Goal: among 12 crystals of space group Pm, find one with an effective hole mass of 1.3 mₑ (tolerance 0.1 mₑ). Each candidate is calculated separately in VASP at the r2SCAN level. All calculations start from structures relaxed with PBEsol.

Earlier calculations give the band gap of each candidate:

| candidate | band gap (eV) |
|---|---|
| Cu2SeC2SN2 | 2.223 |
| GaInSeS | 1.140 |
| BiSbTe2S | 0.448 |
| CaZrTiPbO6 | 3.306 |
| Ag2SeC2SN2 | 2.337 |
| Au2SeC2SN2 | 2.011 |
| Sc2Al3B3N8 | 2.490 |
| HfSi2SnO8 | 3.027 |
| BaSrTe2O6 | 2.370 |
| Li2SeC2SN2 | 4.479 |
| Al8SbAs7 | 1.639 |
| LaLu4Y3O12 | 4.988 |

Choice of candidate uses a trend from earlier results: among crystals of space group Pm, those with a larger band gap mostly have a larger effective hole mass.

For BiSbTe2S, taken first, the effective hole mass is 0.1 mₑ.

The result is below target. Next comes HfSi2SnO8, whose band gap is larger at 3.027 eV, and it gives 1.7 mₑ.

Drawing a straight line through the two latest points gives a band gap of roughly 2.382 eV. BaSrTe2O6, with 2.370 eV, is nearest and yields 0.7 mₑ.

Linear estimate: target at a band gap near 2.764 eV. Of the remaining candidates, Sc2Al3B3N8 at 2.490 eV comes closest. Result: 1.3 mₑ.

Close enough to 1.3 mₑ, so this crystal is the answer. Stopped after four runs.